**Pressure needed for a given quasiparticle mass enhancement in Ba2TiTaO6 (Fm-3m)**

This search varies the pressure for Ba2TiTaO6 (Fm-3m). The target is a quasiparticle mass enhancement of 1.56, give or take 0.01. The calculations use PBEsol+DMFT in w2dynamics 1.1.5 on the bands of Quantum ESPRESSO 7.5. These calculations start from structures already relaxed with r2SCAN. The DMFT results are for the paramagnetic state at 600 K. Calculations can be done for 0, 1.5, 3 and 4.5 GPa and for no other setting.

The search begins with a run at 0 GPa, which gives 1.61. The first run sat at the edge of the available settings. Its value came out too high. All remaining candidates lie on one side, and 3 GPa is next. It yields 1.52. A straight line through the last two runs reaches the target at about 1.7 GPa. The nearest available setting is 1.5 GPa. It gives 1.55. This result meets the target. The search stops after three runs.